For GeO2 (P3_221), I searched for the strain along [1-100] under uniaxial stress that gives a volume per atom of 13.55 Å³, within 0.01 Å³. The runs used PBEsol in VASP. I can only run it at -1.5, -0.75, 0, +0.75 and +1.5 %.

At 0 %, the first result is 13.62 Å³.

The current value is too high. The relevant fact here is that stretching a crystal usually gives it more volume. Following it, the next setting is -0.75 %. That run gives 13.57 Å³.

The change went the right way but fell short. Going on to -1.5 % gives 13.51 Å³.

Between the neighbouring settings -1.5 % and -0.75 %, the result passes through 13.55 Å³. Neither of them lands within the tolerance, though. -0.75 % comes closest, with 13.57 Å³. If the result changed linearly between them, the target would sit at roughly -1.00 %.